There are 12 crystals with the rock-salt structure to choose from, and the goal is a maximum zone-centre phonon frequency without LO shift of 564 cm⁻¹ within 20 cm⁻¹. Candidates are calculated in turn with LDA in GPAW. Here is the bulk modulus of each candidate, taken from earlier calculations:

```
candidate  bulk modulus (GPa)
ZrN                     286.3
AlAs                     91.8
ZnTe                     71.5
TiC                     285.1
ZrGe                    126.5
SnTe                     51.2
ZrC                     249.1
HfN                     310.4
InN                     194.2
LaAs                     75.8
GeSn                     70.7
TiN                     322.1
```

Earlier results for crystals with the rock-salt structure show that those with a higher bulk modulus mostly have a higher maximum zone-centre phonon frequency without LO shift. That guides the choice of the next candidate.

The search begins with ZrC, which gives 446 cm⁻¹. Too low. The next candidate is HfN, whose bulk modulus is higher at 310.4 GPa, and it gives 520 cm⁻¹. To bring the value up, the next candidate has a higher bulk modulus: TiN (322.1 GPa). The result is 552 cm⁻¹. This is close enough to 564 cm⁻¹, and the search ends here after three runs.